The aim is an effective electron mass of 0.19 mₑ (within 0.01 mₑ) among 10 crystals that contain germanium. AM05 calculations in SIESTA 5.4.2 treat one candidate at a time. As a starting point, the table below gives the minimum direct gap of each candidate from earlier calculations.

```json
[
  {"candidate": "Cs2GeSnCl6 (Pm)", "minimum direct gap (eV)": 3.32},
  {"candidate": "Cd2GeSnO6 (R3)", "minimum direct gap (eV)": 0.56},
  {"candidate": "CsGeBr3 (cubic perovskite)", "minimum direct gap (eV)": 0.50},
  {"candidate": "HfGeO4 (P-42_1m)", "minimum direct gap (eV)": 2.17},
  {"candidate": "Zn2GeSnO6 (R3)", "minimum direct gap (eV)": 1.19},
  {"candidate": "CaGeN2 (R-3m)", "minimum direct gap (eV)": 1.80},
  {"candidate": "Cu4SiGeS6 (P1)", "minimum direct gap (eV)": 0.48},
  {"candidate": "Hf3SiGe2N8 (Pm)", "minimum direct gap (eV)": 1.98},
  {"candidate": "SiGe2SnO8 (P3m1)", "minimum direct gap (eV)": 2.23},
  {"candidate": "Li2GeN2 (I4/mmm)", "minimum direct gap (eV)": 2.27}
]
```

Earlier results for crystals that contain germanium indicate that those with a larger minimum direct gap mostly have a larger effective electron mass, which is used to guide the search. For HfGeO4, the first candidate, the calculated effective electron mass is 0.41 mₑ. Next is Hf3SiGe2N8, whose minimum direct gap of 1.98 eV is smaller. Its result is 0.43 mₑ. With Hf3SiGe2N8, the rule of thumb based on minimum direct gap fails, and the result moves away from the target. The search continues. A smaller minimum direct gap is needed, and CaGeN2 (1.80 eV) is calculated next, returning 0.28 mₑ. Since the value is too high, Zn2GeSnO6 is tried next, having a smaller minimum direct gap of 1.19 eV. It yields 0.19 mₑ. Matching the target of 0.19 mₑ, this crystal is the one sought, found after four runs.